Among 13 crystals of space group P2, I'm looking for one whose Young's modulus comes to 122 GPa, within 8 GPa. Method: SevenNet-0+D3(BJ) in SevenNet, one candidate per run. From earlier calculations, the formation energy of each candidate is already known:

| candidate | formation energy (eV/atom) |
|---|---|
| TaNbGa2O8 | −2.42 |
| Y2TaNbO8 | −3.26 |
| ZrHfI8 | −1.27 |
| ZrHfCl8 | −1.99 |
| SiSn3O8 | −1.96 |
| TiSi3Sn2O12 | −2.39 |
| YScTaNbO8 | −3.21 |
| SnSiO4 | −2.12 |
| ZrTiCl8 | −1.84 |
| TiSiO4 | −2.91 |
| HfSnCl8 | −1.58 |
| Si3SnO8 | −2.40 |
| YScTa2O8 | −3.30 |

Earlier results for crystals of space group P2 show that those with a higher formation energy mostly have a lower Young's modulus. That guides which candidate to try. Candidate 1 is Y2TaNbO8, with a Young's modulus of 165 GPa. Too high. Going to a higher formation energy, I picked TiSiO4 (−2.91 eV/atom), which gives 40 GPa. A straight line through the last two results puts the target at a formation energy of about −3.14 eV/atom. Among the remaining candidates, YScTaNbO8 comes nearest, at −3.21 eV/atom. It gives 123 GPa. So this crystal is the one, and no further candidates need checking.